The aim is to find the strain along [001] under uniaxial stress at which Na3CoO3 (I-43m) has a volume per atom of 15.673 Å³, to within 0.006 Å³. Calculations were performed with SevenNet-l3i5 using SevenNet 0.13.0. Calculations are available only at the following settings: -2.25, -1.5, -0.75 and 0 %.

The search begins at 0 %, where the result is 15.711 Å³.

As stretching a crystal usually gives it more volume, and the value obtained so far was too high, the search continued with -0.75 %. The result was 15.669 Å³.

The search therefore ends, having required two runs in total.

For reference, interpolation between the runs gives about -0.679 % for exactly 15.673 Å³.